The aim is to find the thickness of a film with (10-10) faces that brings the minimum direct gap of CdSe (wurtzite) to 1.549 eV, within 0.030 eV. Each run is an r2SCAN calculation in the unnamed plane-wave code. For reference, the available settings are 3.8, 7.6, 11.4 and 15.2 Å, and no others.

A first run is made at 15.2 Å. The result is 1.454 eV. Since the first run already used the outermost setting and fell short, only one side of the range is left to try. With 11.4 Å, the value comes out at 1.568 eV. This falls within the tolerance, so the search is complete.